## Finding a crystal with a specified effective hole mass among sheets that contain indium

We screen 8 sheets that contain indium for an effective hole mass of 2.6 mₑ, with a tolerance of 0.1 mₑ. Each calculation uses rVV10 in the unnamed plane-wave code and treats a single candidate.

Known values of the band gap, from earlier calculations, are listed for each candidate in the table.

| candidate | form | band gap (eV) |
|---|---|---|
| In2SeS | single layer | 1.411 |
| GaInS2 | single layer | 1.623 |
| InSbS | 4 layers | 0.903 |
| HfIn2Se3 | 2 layers | 0.300 |
| In2SiS3 | single layer | 2.246 |
| ScInTe3 | single layer | 0.423 |
| InS | 4 layers | 0.659 |
| InGeTe3 | 2 layers | 0.472 |

In earlier results for sheets that contain indium, a larger band gap usually accompanies a larger effective hole mass. Candidates are chosen with this in mind.

The first candidate is InSbS. Its effective hole mass comes out as 3.5 mₑ. This exceeds the target. The next candidate has a smaller band gap. We choose InGeTe3, with 0.472 eV, which yields 0.2 mₑ. We draw a straight line through the last two results. It places the target near a band gap of 0.785 eV. The nearest remaining candidate, InS at 0.659 eV, gives 2.6 mₑ. With this result inside the tolerance, the search identifies this crystal and stops.